**The pressure needed for a given volume per atom of ZrRu (CsCl type)**

For ZrRu (CsCl type), the question is which pressure gives a volume per atom of 16.158 Å³, with a tolerance of 0.070 Å³. The runs use PBEsol in VASP. Calculations are available only at 0, 5, 10 and 20 GPa.

The first run, at 0 GPa, gives 16.884 Å³. So far the value is too high. It is known that pressure lowers the volume per atom, and this points to 5 GPa as the next setting. The calculation there gives 16.488 Å³. On a straight line through the last two runs, the target falls at roughly 9.2 GPa. The next run is therefore at 10 GPa, which gives 16.130 Å³. Since the value is now within the tolerance, no further runs are needed. The search took three runs in all.